**The mean nearest-neighbour distance of ZnSnSeS (P-6m2) as a function of pressure, and where it meets the target**

The aim here is a mean nearest-neighbour distance of 2.474 Å for ZnSnSeS (P-6m2), accurate to 0.001 Å, and the setting to vary is the pressure. All runs use rev-vdW-DF2 in VASP 6.6.1. We should keep in mind that runs can only be made at the following settings: 0, 1, 2 and 4 GPa.

A first run at 0 GPa yields 2.491 Å. The value so far is too high. Since pressure usually brings the atoms closer together, the next setting should lie on the side this indicates, and so we take 1 GPa, which gives 2.482 Å.

If we draw a straight line through the last two points, it meets the target near 1.9 GPa. We take 2 GPa, the closest setting we have, and obtain 2.474 Å. With this the target of 2.474 Å is reached within the tolerance, and the search ends after three runs.